You wanted to know which of the 12 films that contain tungsten has a density of states near the Fermi level of 0.99 states/eV per atom, within 0.02 states/eV per atom. Since the density of states near the Fermi level has to be calculated for one candidate at a time, I ran them one after another with PBE in GPAW.

The table below lists the mean nearest-neighbour distance of each candidate, taken from earlier calculations.

```
candidate	crystal structure	film	mean nearest-neighbour distance (Å)
TaWMo2(110)	Heusler	9.1 Å	2.691
Ta5WC6(010)	Cmmm	13.4 Å	2.172
WPb2(0001)	P6_222	10.2 Å	2.871
W5Si5Ge3C2(110)	–	12 Å, C at the surface	2.296
VWSi2Ge2(010)	Cmmm	4.0 Å	2.549
NbW(010)	Cmme	6.9 Å	2.752
TiGa6W(010)	C2/m	3.8 Å	2.594
PtW(110)	P4/mmm	11.6 Å	2.662
W2MoSi6(110)	C2/m	8.5 Å	2.529
VWO4(010)	Cmmm	13.7 Å	1.951
TaWMoSi6(001)	–	10 Å, Ta at the surface	2.598
WB(001)	Cmcm	6.2 Å	2.058
```

The choice was guided by earlier results for films that contain tungsten, where those with a larger mean nearest-neighbour distance mostly also have a higher density of states near the Fermi level.

1. My first choice was W5Si5Ge3C2(110), and its density of states near the Fermi level turned out to be 0.49 states/eV per atom.
2. Being too low, the result pointed to a crystal with a larger mean nearest-neighbour distance. That was NbW(010), at 2.752 Å, with a result of 1.00 states/eV per atom.

That makes this crystal the one being looked for, and the search stops here.